Which biaxial strain in the (0001) plane gives B (R-3m) the wanted density

Target: a density of 2.619 g/cm³ for B (R-3m), within 0.007 g/cm³. The biaxial strain in the (0001) plane is varied. Runs use PET-OMat-S in UPET. Runs are available only at -3, -2, -1 and 0 %.

Starting at 0 % gives 2.483 g/cm³. Current value: too low. It is known that stretching a crystal usually lowers its density. That points to -2 %, which gives 2.577 g/cm³. By a straight line through the last two results, the target lies near -2.9 %. So the next run is at -3 %. It gives 2.624 g/cm³. The run at -3 % gives 2.624 g/cm³, which meets the target. Total: three runs.